We look for the strain along [11-20] under uniaxial stress that brings the density of WMo3Se4S4 (P3m1) to 6.785 g/cm³, within 0.010 g/cm³, using PBE+D3(BJ) calculations in VASP. Only the settings -3, -1.5, 0, +1.5 and +3 % are available for calculation.

At 0 %, the calculation returns 6.851 g/cm³. The value so far is too high. Since stretching a crystal usually lowers its density, the next run moves to +3 %, which gives 6.725 g/cm³. A linear estimate from the last two results points to about +1.6 %. We run the closest setting, +1.5 %, and get 6.786 g/cm³. The value falls inside the tolerance around the target, which ends the search after three runs.